Which biaxial strain in the (001) plane gives Sr2MgWO6 (I4/m) a minimum direct gap of 5.51 eV? The tolerance is 0.01 eV. Runs with PBE0@PBE in GPAW settle this. The structures used here come from an earlier relaxation with PBE. Runs are available only at the following settings: -3.6, -2.4, -1.2 and 0 %.

The search starts at 0 %. The value there is 5.46 eV.

The opening run used the extreme setting at one end. Its value lay below the target. The remaining candidates all lie on one side of it. Of these, −1.2 % comes next. It yields 5.51 eV.

This value counts as a match for the target of 5.51 eV. The search ends here.